Finding the biaxial strain in the (001) plane that gives GaBAs2 (P-4m2) a chosen strain normal to the plane

We want the strain normal to the plane of GaBAs2 (P-4m2) to come to -1.39 %, within 0.10 %, and ask which biaxial strain in the (001) plane achieves this. The answer comes from PBEsol calculations in GPAW. Only the settings -2, -1, +1 and +2 % are open to calculation, and no values in between can be tried.

Starting at -1 %, we find 0.69 %. So far the value is too high. Physics gives a clear hint here: a crystal that is stretched in a plane usually gets thinner across it. Following that hint, we move to +1 % and obtain -0.70 %.

A straight line through the last two runs reaches the target at about +2.0 %. The nearest setting available is +2 %, which gives -1.41 %. This is within the tolerance, and the search ends here after three runs.